Data on RuAsP (Pmn2_1): mean nearest-neighbour distance versus strain along [001] under uniaxial stress

Calculations with PET-MAD-S 1.6+D3(BJ) in UPET were used to determine at which strain along [001] under uniaxial stress the mean nearest-neighbour distance of RuAsP (Pmn2_1) comes to 2.3338 Å, within 0.0020 Å. Runs are available at -2.25, -1.5, -0.75 and 0 % and at no other settings, which means the setting in question can only be one of these.

At -1.5 %, the first value obtained is 2.3224 Å.

It is known that stretching a crystal usually moves its atoms apart. With the current value too low, this pointed the search toward 0 %, and the run there gave 2.3384 Å.

A linear estimate from the last two results places the target near -0.43 %. The closest setting available is -0.75 %, where the value is 2.3303 Å.

Although 2.3338 Å falls between the results of the adjacent settings -0.75 % and 0 %, neither lies within the tolerance, so the search ends without a match. The best available setting is -0.75 %, giving 2.3303 Å, and interpolating linearly between the two results gives about -0.43 %.

For reference, the runs discussed so far are listed below in chronological order.

| strain (%) | mean nearest-neighbour distance (Å) |
|---|---|
| -1.5 | 2.3224 |
| 0 | 2.3384 |
| -0.75 | 2.3303 |